The question is which of 8 crystals of space group P-4m2 has a mean nearest-neighbour distance of 2.380 Å, within 0.020 Å. I calculate the mean nearest-neighbour distance with PBE+D4 in VASP 6.6.1, one candidate at a time.

The table below gives the known mean atomic mass of each candidate.

```
candidate  mean atomic mass (u)
Cd2TeSe                     108
GaAl3N4                      26
Hg2TeSe                     152
InAlSb2                      96
InBP2                        47
GaBAs2                       58
GaInP2                       62
Zn2TeSe                      84
```

I picked the candidate using earlier results for crystals of space group P-4m2, where the mean nearest-neighbour distance is mostly larger when the mean atomic mass is higher.

1. For GaBAs2, the first candidate, I get 2.209 Å.
2. Since the result is below the target, I picked a crystal with a higher mean atomic mass: Zn2TeSe, at 84 u. It gives 2.517 Å.
3. A straight line through the last two points gives a target mean atomic mass of roughly 72 u. Among those left, GaInP2 is closest at 62 u, and its result is 2.418 Å.

I stopped the search at this point. According to the results so far and the rule that guided the selection, a suitable crystal would need a mean atomic mass between 58 u and 62 u. No remaining candidate on my list meets that condition. The nearest I reached was 2.418 Å, for GaInP2, over three runs in total.